We ask at which biaxial strain in the (001) plane the mean nearest-neighbour distance of Ba2TiTaO6 (P4/mmm) reaches 2.1788 Å, within 0.0010 Å, and answer with PBE calculations in VASP. Runs are available at -2.25, -1.5, -0.75 and 0 % and at no other setting.

The first run, at −2.25 %, gives 2.1618 Å. With the value too low, the study turns to the side that the physics favours, because stretching a crystal usually moves its atoms apart. It runs −0.75 % and obtains 2.1787 Å. This is within the tolerance, so the search ends.